For ZnCuAs (half-Heusler), the question is at which biaxial strain in the (001) plane the density reaches 6.913 g/cm³, within 0.005 g/cm³. Calculations with PBEsol in VASP answer it one run at a time. The calculations can only be carried out at a fixed set of settings, namely -2, -1, 0, +1 and +2 %.

At 0 %, the starting point, the result is 6.888 g/cm³. With the current result too low, physics offers a clear hint: stretching a crystal usually lowers its density. Following that hint, the search moves to -1 %, which gives 6.914 g/cm³. That result lies within the tolerance, and the search ends here, after two runs. If we interpolate between the runs, the setting for exactly 6.913 g/cm³ comes out at about -0.96 %.